The aim of this search is to find the share of Ti replaced by Zr at which the band gap of HfTi3O8 (C2/m) reaches 3.6 eV, within 0.1 eV. Each run is a PBEsol calculation in VASP. Runs are available only at the following settings: 0, 33.3, 66.7 and 100 %.

Starting at 66.7 %, the calculation returns 2.5 eV.

This is below the target, and a single run does not show which way to move, so a second run is made at 100 %. It gives 3.6 eV.

With this result inside the tolerance, the workflow stops, having used two runs in total.